Which of 10 crystals of four elements has a band gap of 2.42 eV, within 0.20 eV? We calculate the band gap for one candidate at a time, with HSE06@PBE in GPAW. All structures are first relaxed with PBE. Only then do we compute the values.

Each candidate comes with a known mean atomic mass, listed below.

\begin{tabular}{lrr}
\hline
candidate & structure & mean atomic mass (u) \\
\hline
CsSrICl2 & P4mm & 83.67 \\
GaIn3AsP3 & Ima2 & 72.75 \\
CsBa2AsBr2 & P-6m2 & 107.05 \\
Cs2KInF6 & Fm-3m & 53.37 \\
Sr2ZrSnO6 & P4/m & 48.12 \\
Sr4LiGaAs4 & Cm & 72.68 \\
Cd2ClOF & Cmme & 59.05 \\
Mg2Zn2TeSe3 & Fmm2 & 67.99 \\
ZnHgPb6Se8 & P2/m & 133.81 \\
Rb3BiSbCl9 & P3m1 & 64.73 \\
\hline
\end{tabular}

Earlier results for crystals of four elements show that those with a higher mean atomic mass mostly have a smaller band gap. We use this to guide the choice.

The search begins with Sr4LiGaAs4, at a band gap of 0.59 eV. Too low. Cs2KInF6 has a lower mean atomic mass, 53.37 u. Its result is 7.63 eV. Fit a straight line to the last two results. The target sits at a mean atomic mass of about 67.66 u. Mg2Zn2TeSe3, with 67.99 u, is the best match left and yields 2.38 eV. This is within the tolerance of the target, and the search stops after three runs.